The aim is to find the strain along [110] under uniaxial stress at which Mg2ZnCdO4 (P-4m2) has a uniaxial stress of −0.96 GPa, within 0.10 GPa. Each run is a PBEsol calculation in the unnamed code. No settings other than -2, -1, +1 and +2 % can be run.

A first calculation at +1 % yields 0.54 GPa. More stretching needs more tensile stress. With the value too high, −2 % is the next setting, and it yields −0.90 GPa. This matches the target within tolerance. Two runs in total.